**In6GeS (P-6m2) with the pressure varied to match a required change in volume per atom**

For In6GeS (P-6m2), the question was which pressure would bring the change in volume per atom to -4.8 %, within 0.2 %. Runs with MACE-MPA-0 in MACE were made to settle it. Runs could be carried out only at 0.5, 1, 1.5 and 2 GPa, so the search was restricted to these settings.

We began at 1 GPa and obtained -3.3 %. Too high, but one run alone did not reveal which way to move. A run at 2 GPa followed and gave -6.0 %. According to a straight line through the two latest points, the target lay near 1.56 GPa. A run at 1.5 GPa, as close to this as possible, gave -4.7 %. The result was close enough to -4.8 %, within the tolerance, and the search stopped here.